# Finding the biaxial strain in the (001) plane that gives GaInTl2Se4 (P2/m) a chosen volume per atom

The task is to find the biaxial strain in the (001) plane at which GaInTl2Se4 (P2/m) has a volume per atom of 25.45 Å³, give or take 0.02 Å³. We use PET-OMAD-S in UPET and try one setting after another. Only 0, +0.5, +1 and +1.5 % are available as settings for the runs, and any answer must be chosen from among them.

Our first calculation, at 0 %, yields 25.13 Å³.

With a value that is too low, we can use what physics tells us to pick the next setting. In this case stretching a crystal usually gives it more volume, which points toward +1 %, and that setting gives 25.44 Å³.

That result is close enough to the target, 25.45 Å³, and the search ends after two runs.